### Screening crystals of three elements for a target Debye temperature

Goal: a Debye temperature of 498.19 K, within 10.00 K, among 10 crystals of three elements. Method PBEsol, program unnamed, one crystal per run. Mean nearest-neighbour distance for each candidate, from earlier calculations:

| candidate | structure | mean nearest-neighbour distance (Å) |
|---|---|---|
| KInS2 | I4/mcm | 2.70 |
| LuTaO4 | Pnc2 | 1.96 |
| SnSiO4 | I4_1md | 1.81 |
| LaAlGa | P-6m2 | 2.78 |
| Al7Sb6As | R3m | 2.62 |
| PdRuGe | half-Heusler | 2.48 |
| VWO4 | Pmn2_1 | 1.93 |
| TaNbC | P-3m1 | 2.18 |
| LaSi2Ge2 | P-3m1 | 2.57 |
| TaAlC2 | P4/mmm | 2.18 |

For crystals of three elements, earlier results give a trend: where the mean nearest-neighbour distance is larger, the Debye temperature is mostly lower. The choice of candidates follows this.

1. The first candidate, LuTaO4, gives 283.96 K.
2. This is too low, so the next candidate has a smaller mean nearest-neighbour distance: SnSiO4, with 1.81 Å. It gives 598.88 K.
3. A line through the last two points gives mean nearest-neighbour distance near 1.86 Å. VWO4, at 1.93 Å, is nearest. Result 403.29 K.

Result of the search: none. The target was 498.19 K, and the results together with the guiding rule narrowed the mean nearest-neighbour distance of the wanted crystal to the range 1.81 Å to 1.93 Å. The untried candidates all lie outside it. Of the three runs made, the one for VWO4 came nearest, with 403.29 K.